## Which strain along [001] under uniaxial stress gives NaYBi6 (P4/mmm) the right mean nearest-neighbour distance

We want to find the strain along [001] under uniaxial stress at which NaYBi6 (P4/mmm) has a mean nearest-neighbour distance of 3.385 Å, give or take 0.002 Å. To get there, we run PBEsol in GPAW. Keep in mind that the choices are 0, +0.75, +1.5 and +2.25 %. We can't do a run at any other setting.

At 0 %, the result is 3.407 Å.

Too high on the first try, and that was at the end of the range, so there is nothing further in that direction. We go to +0.75 %, which comes out at 3.396 Å.

The linear estimate from the last two runs puts the target at about +1.50 %. At +1.5 %, the nearest option, we get 3.385 Å.

So we're within the tolerance, and that ends the search.